The aim was a volume per atom of 11.50 Å³ for Mg3Cd2O5 (I4/mmm), within 0.03 Å³, by varying the biaxial strain in the (100) plane. Calculations used PBEsol in VASP. Only -1.2, 0, +1.2 and +2.4 % are available as settings for the runs.

At 0 %, the result is 11.17 Å³.

It is known that stretching a crystal usually gives it more volume. The result so far was too low, so the next setting was +2.4 %. This gave 11.52 Å³. This meets the target within the tolerance. The search required two runs.